Goal: find one of 13 films that contain gallium with an electron affinity of 3.655 eV, within 0.030 eV. Candidates are calculated one by one with r2SCAN in the unnamed plane-wave code. Before these calculations, all structures had been relaxed with PBE. The following table gives the known band gap of the candidates. All values are from earlier calculations.

```
candidate          crystal structure    film  band gap (eV)
GaIn4As5(100)                   Imm2   8.6 Å           1.14
GaIn2As2N(100)                  Imm2   5.9 Å           0.91
Ga5AsP4(11-20)                   R3m   3.9 Å           2.12
Ga2AsN(11-20)                    R3m   3.6 Å           2.27
GaInAs2(11-20)                   R3m  10.6 Å           1.01
Ga3InSb4(11-20)                  R3m  11.2 Å           0.69
GaInN2(11-20)                    R3m   5.1 Å           0.79
Ga5InAs3P3(10-10)               P31m   6.0 Å           1.23
GaAlSb2(11-20)                   R3m  13.2 Å           0.91
GaInBAs3(11-20)                 P3m1   7.9 Å           0.88
Ga2InSbAs2(11-20)               P3m1   6.4 Å           0.61
GaInAsN(11-20)                   R3m   3.7 Å           1.54
Ga2SbAs(11-20)                   R3m  10.6 Å           0.72
```

In earlier results for films that contain gallium, the band gap and the electron affinity mostly move in opposite directions. A larger band gap points to a smaller electron affinity. This guides the search. We start with GaInAs2(11-20). It gives 4.125 eV. This is too high. So a crystal with a larger band gap is next: GaInAsN(11-20), with 1.54 eV. It gives 3.904 eV. The last two results give a linear estimate: a band gap of about 2.14 eV. Of the candidates left, Ga5AsP4(11-20) is closest, at 2.12 eV. It gives 3.648 eV. This crystal meets the target of 3.655 eV. The search ends here.